## Biaxial strain in the (001) plane needed for a target volume per atom in GaB2PN2 (I-4m2)

Search over biaxial strain in the (001) plane for GaB2PN2 (I-4m2). Goal: volume per atom = 9.439 Å³ within 0.020 Å³. Runs: PBEsol+D3, GPAW 26.7.0. Runs are available only at -1.2, 0, +1.2 and +2.4 %.

Run 1, at 0 %: 9.592 Å³.
-1.2 % was chosen next because stretching a crystal usually gives it more volume and the value so far is too high. It gives 9.439 Å³.
That meets the tolerance. No further runs needed.